The task is to find the biaxial strain in the (001) plane that brings the density of GaP (zinc blende) to 4.288 g/cm³ within 0.007 g/cm³. To this end, calculations were performed with PET-MAD-S 1.6+D3(BJ) in UPET 0.3.1. The available settings are limited to -3, -2, -1 and 0 %, and calculations at intermediate values are not possible.

The initial run was made at 0 % and produced 4.198 g/cm³. The value obtained so far is too low. Since stretching a crystal usually lowers its density, the next run was made at -2 %, which gives 4.290 g/cm³.

The tolerance is met, and the search is accordingly closed. Between the runs, an interpolation places the exact value of 4.288 g/cm³ at about -1.96 %.